**Finding among crystals of space group Pm-3m a crystal with a given shear modulus**

This search looks among 13 crystals of space group Pm-3m for one whose shear modulus equals 22.3 GPa, within 4.0 GPa. Candidates are calculated one after the other with PET-OMAD-S in UPET.

Earlier calculations provide the mean nearest-neighbour distance for every candidate, as shown in the following table.

```
candidate  mean nearest-neighbour distance (Å)
ZrIn3N4                                 2.3271
Ba3SrCl8                                3.0556
Sr3MgSe4                                3.0315
CaPb3S4                                 2.9248
CdNi3C                                  2.0610
CaMg3S4                                 2.6579
Rb4Br3Cl                                3.3888
HfTi3CN3                                2.1570
Ba4SeS3                                 3.2007
Mg8Ge3Pb                                2.7911
Pb4TeSe3                                3.1019
YIn3N4                                  2.3583
Ti3CdC                                  2.2670
```

Previous results for crystals of space group Pm-3m point to a common trend, in which candidates with a larger mean nearest-neighbour distance mostly have a lower shear modulus. This trend is used to pick the next candidate.

The first crystal to be calculated is ZrIn3N4, and the result is 91.4 GPa.

The result is above the target. The search therefore moves to a crystal with a larger mean nearest-neighbour distance, CaPb3S4 (2.9248 Å), which gives 28.1 GPa.

The last two results, joined by a straight line, meet the target at a mean nearest-neighbour distance of about 2.9796 Å. Of the remaining crystals, Sr3MgSe4 (3.0315 Å) is closest. It gives 28.0 GPa.

Because the value is too high, the search turns to Pb4TeSe3, which has a larger mean nearest-neighbour distance (3.1019 Å). The calculation gives 21.2 GPa.

That meets the target of 22.3 GPa within the tolerance, and the search stops after four runs.